# Tuning the mean nearest-neighbour distance of HfTaN2 (P-6m2) by pressure

The question is at which pressure the mean nearest-neighbour distance of HfTaN2 (P-6m2) comes to 2.2043 Å to within 0.0009 Å. It is answered by calculations with PBEsol in VASP 6.6.1. Only the settings 0, 2, 4, 6 and 8 GPa are available for the calculations.

First setting: 0 GPa. Result: 2.2066 Å. The current result is too high. It is known that pressure usually brings the atoms closer together, so the search moves to 4 GPa, where the value is 2.1980 Å. Estimate (straight line through the last two runs): about 1.1 GPa. Next run at 2 GPa, nearest available. Result: 2.2022 Å. No setting meets the tolerance. The target of 2.2043 Å lies between the results for the neighbouring settings 0 GPa and 2 GPa, but neither result is close enough. The nearer is 2 GPa, with 2.2022 Å. A straight line between the two results reaches the target at about 1.0 GPa.